## CoCuAu2Pd2 (Pm): mean nearest-neighbour distance against biaxial strain in the (001) plane

Goal: the biaxial strain in the (001) plane where CoCuAu2Pd2 (Pm)'s mean nearest-neighbour distance comes to 2.6311 Å, within 0.0008 Å. Calculations are done with PBE in VASP. Runs are possible only at -2, -1, 0, +1 and +2 %.

Start at 0 %. The result is 2.6269 Å. Too low. One point cannot show the direction. We try +1 % and get 2.6232 Å.

The last two runs give a straight line. It reaches the target at about -1.1 %. We run at -1 %, the nearest setting, and get 2.6311 Å. The value lies within the tolerance, so we stop.